## Selection of crystals that contain gallium by volume per atom

Which of 13 crystals that contain gallium has a volume per atom of 31.8 Å³, within 0.9 Å³? The volume per atom is calculated for one candidate at a time with MACE-MPA-0 in MACE 0.3.16. Known values of mean atomic mass for the candidates are as follows.

| candidate | structure | mean atomic mass (u) |
|---|---|---|
| Ga2AsP | C2/m | 61.3 |
| GaIn3Cu4O8 | P2/m | 49.8 |
| SrZrGa4Pd4 | P4mm | 88.3 |
| Ga5SbP4 | Imm2 | 59.4 |
| AlGaCu2Se4 | I-4 | 67.5 |
| GaAlN2 | Pmn2_1 | 31.2 |
| Zn2GaPN4 | I-4 | 35.9 |
| GaAl3N4 | R-3m | 25.8 |
| Al2GaAsP2 | Cm | 43.4 |
| GaIn4Sb4P | Cm | 104.7 |
| AlGaIn6Te7S | Cm | 106.9 |
| Al2GaInSb4 | Pmm2 | 90.7 |
| GaNi4CuSe8 | F-43m | 71.4 |

Earlier results for crystals that contain gallium show that those with a higher mean atomic mass mostly have a larger volume per atom, which guides the choice of candidates. Calculation begins with GaAlN2, whose volume per atom is 11.2 Å³. Too low, so the search turns to a higher mean atomic mass, choosing GaIn4Sb4P (104.7 u), which gives 32.6 Å³. This crystal meets the criterion, and the search concludes after two runs.